### Tuning the band gap of Si2GeO6 (C2) by biaxial strain in the (001) plane

Which biaxial strain in the (001) plane gives Si2GeO6 (C2) a band gap of 4.681 eV? The tolerance is 0.006 eV. Runs with PBEsol in GPAW settle this. Only the settings -2, -1, 0, +1 and +2 % are available for runs.

The first run, at -1 %, gives 4.746 eV. The result is too high. A second point is needed to find the direction. At -2 % the value is 4.775 eV. A straight line through the two latest points reaches the target at roughly +1.2 %. The setting +1 % comes closest. The run there gives 4.681 eV. This is close enough to the target. No further runs are needed.